Control of band gap in AlAgTe2 (I-42d) by biaxial strain in the (100) plane

At which biaxial strain in the (100) plane does the band gap of AlAgTe2 (I-42d) reach 2.063 eV, within 0.009 eV? This is answered by calculations with mBJ in VASP. The structures used here come from an earlier relaxation with HSE06. For this question, the available settings are -3, -1.5, 0, +1.5 and +3 % only.

The search starts at 0 %. The result there is 2.020 eV. The result falls short of the target, but from one run alone the direction of change is unknown. A second run at +3 % gives 1.904 eV. A straight line through the last two runs reaches the target at about -1.1 %. The nearest available setting is -1.5 %, which gives 2.061 eV. The result lies within the tolerance of the target value, and the search stops after three runs.